Using LDA in CP2K, we looked for the biaxial strain in the (100) plane at which the density of SiS2 (Ibam) comes to 2.307 g/cm³, allowing a deviation of 0.007 g/cm³. The available runs are restricted to -2.4, -1.2, 0, +1.2 and +2.4 %, and intermediate settings were not computed.

The first run, at 0 %, gives 2.265 g/cm³. It is known that stretching a crystal usually lowers its density. As the value so far is too low, the search turned to −1.2 %, where the result was 2.302 g/cm³. With this the target of 2.307 g/cm³ is met within the tolerance, and the search is complete.